At which biaxial strain in the (001) plane does ZnO2 (Pa-3) have a minimum optical phonon frequency of 115.96 cm⁻¹, within 0.50 cm⁻¹? To be answered by PBEsol calculations in VASP. Runs are available only at 0, +1, +2 and +3 %.

Start at 0 %. Result: 125.67 cm⁻¹. Result of the first run is above the target. That run already sat at the limit of the range, so the search can only move one way. +2 % gives 119.75 cm⁻¹. A line through the last two results gives about +3.3 %. Nearest setting is +3 %, result 116.21 cm⁻¹. That meets the tolerance. No further runs needed.